The band gap of ZrSnS4 (single layer) as a function of biaxial strain in its plane

This section follows a search for the biaxial strain in its plane at which the band gap of ZrSnS4 (single layer) equals 0.346 eV within 0.005 eV, using PBE in FLEUR. We cannot choose the setting freely, because runs are possible only at -1, -0.5, 0, +0.5 and +1 %.

The first run, at +1 %, gives 0.361 eV. Since the first run, made at the end of the range, gave a value that was too high, every setting that could lower it lies on the same side. We take 0 % next and find 0.309 eV. A linear estimate based on the last two runs places the target at roughly +0.71 %. At +0.5 %, the closest setting we can use, the result is 0.335 eV. The settings +0.5 % and +1 % are neighbours in the available range, and the target of 0.346 eV lies between their results, yet neither result falls within the tolerance. The closer of the two is +0.5 %, with 0.335 eV. A straight line between the two results reaches the target at about +0.71 %.